Searching sheets that contain sulfur for a wanted electron affinity

We search 9 sheets that contain sulfur for an electron affinity of 4.759 eV. The tolerance is 0.030 eV. Candidates are calculated one at a time with r2SCAN in VASP. Before these calculations, all structures had been relaxed with PBEsol. Previous calculations already give one property for each candidate. That property is the band gap. The table shows it.

| candidate | band gap (eV) |
|---|---|
| BiSbS3 | 1.00 |
| Hf3Se5S | 1.21 |
| Zr2Hf4Se7S5 | 0.99 |
| ZrS3 | 1.44 |
| TiS3 | 0.54 |
| GeSn3TeSe4S3 | 0.57 |
| Pt2Se3S | 1.69 |
| HfS3 | 1.42 |
| Hf4SeS7 | 1.36 |

For sheets that contain sulfur, band gap and electron affinity tend to move in opposite directions. A larger band gap mostly means a smaller electron affinity. This trend steers the search.

1. First candidate: Pt2Se3S, with an electron affinity of 4.415 eV.
2. Below the target, so we move to a smaller band gap. Hf4SeS7 (1.36 eV) yields 5.128 eV.
3. Linear estimate from the last two results: band gap about 1.53 eV. Closest remaining candidate ZrS3 (1.44 eV) gives 4.789 eV.

This is the crystal we were looking for. Its result matches the target, 4.759 eV.